The task: find the pressure at which ZnPbSe2 (P3m1) has a mean nearest-neighbour distance of 2.6100 Å, to within 0.0040 Å. We compute with PBE in VASP 6.6.1. Runs are possible at 0, 1, 2 and 4 GPa, and at no other setting.

At 2 GPa, the first calculation yields 2.5724 Å. The current result is too low. We use the fact that pressure usually brings the atoms closer together and choose 1 GPa as the next setting. This run gives 2.5907 Å. Through the last two results, a straight line hits the target near -0.1 GPa. At 0 GPa, the nearest setting we can use, we get 2.6113 Å. We accept this result, since it falls within the tolerance around the target 2.6100 Å. The search ends after three runs.